We search among 10 crystals of space group Pm for one with a density of 7.03 g/cm³. A difference of 0.20 g/cm³ is allowed. Each candidate is calculated in turn with MACE-MPA-0 in MACE 0.3.16. For each candidate we already know the mean atomic mass:

```json
[
  {"candidate": "Ru2W2Si7Ge", "mean atomic mass (u)": 70},
  {"candidate": "PdIr3Si4", "mean atomic mass (u)": 99},
  {"candidate": "ZrTaSi2", "mean atomic mass (u)": 82},
  {"candidate": "Co2NiPdSi3Ge", "mean atomic mass (u)": 55},
  {"candidate": "AlCd2Pd", "mean atomic mass (u)": 90},
  {"candidate": "ZrHf3Si2C2", "mean atomic mass (u)": 88},
  {"candidate": "TiMoCN", "mean atomic mass (u)": 42},
  {"candidate": "ZrHfSnPb3O9", "mean atomic mass (u)": 77},
  {"candidate": "Pt2Ir2SiGe3", "mean atomic mass (u)": 128},
  {"candidate": "HfGe2N4", "mean atomic mass (u)": 54}
]
```

For crystals of space group Pm, earlier results link mean atomic mass and density. Where the mean atomic mass is higher, the density is mostly higher too. This helps us pick candidates.

1. The first candidate is ZrHf3Si2C2. Its density comes out as 10.24 g/cm³.
2. The value is above the target. Next comes HfGe2N4, whose mean atomic mass is lower at 54 u. The result is 6.50 g/cm³.
3. The straight line through the last two results reaches the target at a mean atomic mass of about 59 u, and Co2NiPdSi3Ge (55 u) is closest among those left. It gives 7.10 g/cm³.

This is the crystal we want. It took three runs to find it.